## Share of O replaced by F as a handle on the lattice parameter c of RhO2 (rutile)

Which share of O replaced by F gives RhO2 (rutile) a lattice parameter c of 3.0906 Å, within 0.0004 Å? Calculations with PBEsol in VASP 6.6.1 will tell us. Our options for the calculation are 0, 6.25, 12.5 and 25 %. Any answer has to be one of these.

The first run, at 0 %, gives 3.0795 Å.

Because the first run used an extreme setting and undershot, every remaining candidate lies on the same side. Next up is 12.5 %, and it comes out at 3.0905 Å.

Close enough to 3.0906 Å, and the search ends after two runs.